Of 13 crystals of space group R32, the one whose mean nearest-neighbour distance equals 1.8934 Å to within 0.0100 Å is to be identified. Calculations are done singly, with PBE using VASP. For all candidates, the mean atomic mass is available in advance. The values are as follows.

```
candidate,mean atomic mass (u)
CaHfAl2O6,36.85
CaTiAl2O6,23.79
SrSc2HfO6,45.20
Ta2NbN3,82.80
LiCuPt2O6,55.66
HfAl2PbO6,53.56
Nb3V3As2,72.67
VCr2N3,32.83
RbZn2BCl2O3,38.44
LaNi2BO6,36.31
SrHfAl2O6,41.61
Sr2Au3Sb3O8,78.71
BaHfAl2O6,46.58
```

The choice is guided by a trend seen in earlier results for crystals of space group R32: where the mean atomic mass is higher, the mean nearest-neighbour distance is mostly larger as well.

First, SrHfAl2O6 was calculated, giving 1.9724 Å.

As the value is too high, the search moved to a lower mean atomic mass, choosing VCr2N3 (32.83 u). The calculation gave 2.0300 Å.

For VCr2N3, the result moved in the wrong direction. This shows that the mean atomic mass is not all that matters. The search continues with the remaining candidates. As the value is too high, the search moved to a lower mean atomic mass, choosing CaTiAl2O6 (23.79 u). The calculation gave 1.9010 Å.

The result matches the target of 1.8934 Å, so this is the crystal that was looked for. The search took three runs.